For GaN (wurtzite), we want a longitudinal speed of sound of 5.1 km/s (within 0.1 km/s) and ask which share of N replaced by As gives it. Calculations with r2SCAN in VASP were used to find out. Our choice was restricted to the settings we could actually run, which were 0, 16.7, 66.7, 83.3 and 100 %.

We started at 16.7 % and got 6.9 km/s. Since this is too high and we do not yet know which way the value changes, we also ran 83.3 %, which gives 5.3 km/s.

The direction was right but the step too short. At 100 %, further along, the result is 5.0 km/s. This meets the target of 5.1 km/s within the tolerance, which ends the search. An interpolation between the runs puts the exact value of 5.1 km/s at about 94.4 %.